# Target maximum atomic spin moment within crystals of space group P4/nmm

The question is which of 14 crystals of space group P4/nmm reaches a maximum atomic spin moment of 2.66 μB, within 0.10 μB. Candidates are calculated one after another using PBEsol in GPAW.

Mean nearest-neighbour distance of each candidate, from earlier calculations:

| candidate | mean nearest-neighbour distance (Å) |
|---|---|
| CeGa2Pd2 | 2.6256 |
| MnAuSb | 2.7633 |
| BaMnPF | 2.4214 |
| CeRuPO | 2.3159 |
| RbMnSb | 3.0057 |
| FeRu | 2.5021 |
| CsVSb | 2.9853 |
| NaMnAs | 2.6640 |
| MgMnSb2 | 2.8319 |
| Ti2Cu3 | 2.5622 |
| CaMnAsF | 2.3898 |
| KMnBi | 3.0285 |
| LaFeAsO | 2.3312 |
| CoAg | 2.5308 |

Earlier results for crystals of space group P4/nmm show that those with a larger mean nearest-neighbour distance mostly have a larger maximum atomic spin moment. This guides the choice.

The first candidate is CeRuPO. Its maximum atomic spin moment comes out as 0.40 μB.

That is below the target, so the next candidate should have a larger mean nearest-neighbour distance: NaMnAs, whose mean nearest-neighbour distance is 2.6640 Å. It gives 3.22 μB.

Linear estimate from the last two results: a mean nearest-neighbour distance of about 2.5949 Å. Next is CeGa2Pd2 (2.6256 Å), the closest left, with 0.48 μB.

Nothing found after three runs. Going by the results and the search rule, the mean nearest-neighbour distance sought lies between 2.6256 Å and 2.6640 Å. No remaining candidate sits in that interval. The nearest result was that of NaMnAs, 3.22 μB.